For YC2 (I4/mmm), I need the pressure that brings the basal-plane Drude plasma energy to 6.39 eV, within 0.02 eV. The runs use r2SCAN in VASP 6.6.1. I have no settings other than 0, 3, 6 and 12 GPa to work with.

At 12 GPa the result is 6.87 eV. I started at one end of the available settings and the value was too high. Every remaining setting lies on one side. With 3 GPa the value is 6.54 eV. From a straight line through the last two runs: about -1.1 GPa. Next run at 0 GPa, the closest I can use. Result: 6.40 eV. That meets the target of 6.39 eV, and I end the search.